# Finding the biaxial strain in the (0001) plane at which ZnS (P6_3mc) reaches a target mean nearest-neighbour distance

For ZnS (P6_3mc), the aim is to find the biaxial strain in the (0001) plane at which the mean nearest-neighbour distance comes to 2.3231 Å, within 0.0009 Å, using PBEsol calculations in Quantum ESPRESSO 7.5. Within this work, runs are possible at -0.8, 0, +0.8 and +1.6 % and at no other settings.

With 0 % as the first setting, the result is 2.3177 Å.
It is known that stretching a crystal usually moves its atoms apart. With the present value too low, the next run therefore uses +1.6 %, which yields 2.3258 Å.
Drawing a straight line through the last two results puts the target at about +1.07 %, so the next run is at +0.8 %, the nearest setting available. It gives 2.3232 Å.
This is within the tolerance, so the search ends here.